## Screening crystals that contain indium for a chosen band gap

Among 14 crystals that contain indium, one with a band gap of 1.14 eV, within 0.08 eV, is sought. Candidates are calculated one at a time with r2SCAN in VASP 6.6.1. The structures were relaxed beforehand with PBEsol. The candidates and their known mean atomic mass are as follows:

| candidate | mean atomic mass (u) |
|---|---|
| AlIn3N4 (Pm) | 53.4 |
| Ga5In2P7 (R3m) | 56.8 |
| YSc2In2N5 (R-3m) | 47.8 |
| GaInO3 (Cm) | 46.5 |
| YGa2InO6 (R3) | 43.9 |
| InCo2Sb (P2_1) | 88.6 |
| YIn2BN4 (I4/mmm) | 48.2 |
| Y5InN6 (C2/m) | 53.6 |
| Al2In2SbP3 (Amm2) | 62.3 |
| YSc3Al3In2N9 (P31m) | 36.7 |
| InCuSe2 (C2/m) | 84.1 |
| YSc2InN4 (R-3m) | 43.7 |
| In3AsP2 (Cc) | 80.2 |
| Ga2In3As2P3 (R3m) | 72.7 |

Earlier results for crystals that contain indium show that those with a higher mean atomic mass mostly have lower values of band gap. This guides the choice.

Calculated first, Y5InN6 gives 1.05 eV. Too low. Moving to a lower mean atomic mass, the next candidate is AlIn3N4 (53.4 u), which yields 0.76 eV. Moving to AlIn3N4 took the result away from the target, so the mean atomic mass is only a rough guide. The search goes on. With the value too low, GaInO3 follows, having a lower mean atomic mass of 46.5 u. It gives 2.04 eV. A straight line through the last two results puts the target at a mean atomic mass of about 51.4 u. Of the crystals left, YIn2BN4 comes nearest (48.2 u), and it gives 0.98 eV. That is too low, so a crystal with a lower mean atomic mass comes next: YSc2In2N5, with 47.8 u. It gives 1.12 eV. This crystal is the one looked for, found after five runs.